To find the biaxial strain in the (0001) plane that brings the volume per atom of TaNbAg2O6 (R3) to 12.43 Å³ (within 0.02 Å³), I ran a series of MACE-MPA-0 calculations in MACE 0.3.16. Runs are only possible at -2, -1, 0 and +1 %, so I'll stick to those.

At +1 % the first calculation gives 12.82 Å³. So far the value is too high. We know that stretching a crystal usually gives it more volume, so the next setting I tried was 0 %. It gave 12.68 Å³. From a linear estimate on the last two runs, the target should be at about −1.8 %. I went with −2 %, the nearest option, and it gives 12.42 Å³. That is within the tolerance, so I stopped there.